For CuRhO2 (R-3m), the aim is to locate the biaxial strain in the (0001) plane at which the minimum direct gap equals 3.052 eV within 0.002 eV. The runs below were done with HSE06 in VASP 6.6.1. Structural relaxation was done separately, with r2SCAN, prior to the calculations reported here. For this question the available runs cover -0.8, 0, +0.8 and +1.6 % only.

At 0 %, the starting point, the calculation yields 3.005 eV. That falls short of the target, but one run alone does not reveal the direction to take. A second run at +1.6 % yields 3.051 eV. With this the result falls inside the tolerance, so no further runs are needed.